Setting the minimum direct gap of Na3AsS4 (I-43m): a search over thickness of a film with (001) faces

Target: a minimum direct gap of 1.78 eV for Na3AsS4 (I-43m), within 0.03 eV. Variable: thickness of a film with (001) faces. Method: PBEsol in VASP. The available settings are limited to 7, 10.5, 14 and 17.5 Å.

At 7 Å the result is 2.16 eV. Run one sat at the edge of the available settings and came out too high. With one side left to search, 14 Å is next. Result: 1.65 eV. The target lies between the results at 7 Å and 14 Å. Next run at 10.5 Å, between the two: 1.79 eV. The result lies within tolerance. Total: three runs.